We look for the share of Ti replaced by Ta at which TiB2 (P6/mmm) has a heat capacity at 300 K of 15.4 J/(K·mol of atoms), within 0.1 J/(K·mol of atoms), using PET-OMAD-S in UPET. Runs are possible only at the following settings: 0, 33.3, 66.7 and 100 %.

The first run, at 100 %, gives 17.0 J/(K·mol of atoms).
Since the first run already used a setting at the edge of the range and gave too high a value, only one direction is left. The run with 33.3 % gives 15.4 J/(K·mol of atoms).
This meets the target of 15.4 J/(K·mol of atoms) within the tolerance, so no further runs are needed. In total the search took two runs.